# Search over biaxial strain in the (0001) plane for a target in-plane stress of Zn4CdSe3S2 (R3m)

The aim is an in-plane stress of 1.34 GPa for Zn4CdSe3S2 (R3m), within 0.30 GPa, and the biaxial strain in the (0001) plane needed for it is determined by calculation (PET-OMat-S, UPET). The choice of setting is confined to -2.4, -1.2, +1.2 and +2.4 %, as runs cannot be performed anywhere else.

A first run was made at −2.4 %, giving −2.93 GPa. With the value so far being too low, the search is moved towards −1.2 %, because more stretching needs more tensile stress. This run gives −1.42 GPa.

The linear estimate based on the last two runs is about +1.0 %. Since +1.2 % is the nearest available setting, it was chosen, giving 1.31 GPa. The value is accepted, since it falls within the tolerance of the target. The search ends after three runs.